# Identification of a crystal with a specified surface energy among films with (010) faces

Which of 13 films with (010) faces has a surface energy of 1.813 J/m², within 0.070 J/m²? Candidates were calculated one at a time using PET-OMAD-S+D3(BJ) in UPET.

Previously calculated mean nearest-neighbour distances of the candidates are listed below.

| candidate | crystal structure | film | mean nearest-neighbour distance (Å) |
|---|---|---|---|
| Lu2Sc3N5(010) | Immm | 9.2 Å | 2.2047 |
| Zn5TeSeS3(010) | Imm2 | 3.9 Å | 2.2956 |
| HfSiO4(010) | Cmmm | 9.7 Å | 1.8450 |
| YNbO4(010) | C2/c | 11.1 Å | 1.9257 |
| Cs2HfS3(010) | P2_1/m | 3.9 Å | 2.7052 |
| Al2GaInN4(010) | Cm | 8.1 Å | 1.8871 |
| HfTiO4(010) | P2_12_12 | 5.1 Å | 1.8529 |
| SrSnS3(010) | Pnma | 3.9 Å | 2.4849 |
| Mg2CdSe3(010) | Cc | 19.0 Å | 2.5352 |
| Ga2In3AsP4(010) | Imm2 | 6.1 Å | 2.4386 |
| Al3SbAsP(010) | Cm | 4.1 Å | 2.3798 |
| YSc2In2N5(010) | Imm2 | 4.7 Å | 2.2073 |
| Mg3ZnO4(010) | C2/m | 7.5 Å | 2.0257 |

Earlier results for films with (010) faces showed that those with a larger mean nearest-neighbour distance mostly had a lower surface energy. This trend was used to choose the next candidate.

1. Al3SbAsP(010) was calculated first. Its surface energy came out at 0.887 J/m².
2. Too low. The next candidate, Mg3ZnO4(010), had a smaller mean nearest-neighbour distance (2.0257 Å) and gave 2.634 J/m².
3. By linear estimate, the target corresponded to a mean nearest-neighbour distance of about 2.1921 Å. Lu2Sc3N5(010) was the closest remaining match at 2.2047 Å and gave 1.833 J/m².

The requirement was met, and no further crystals were examined.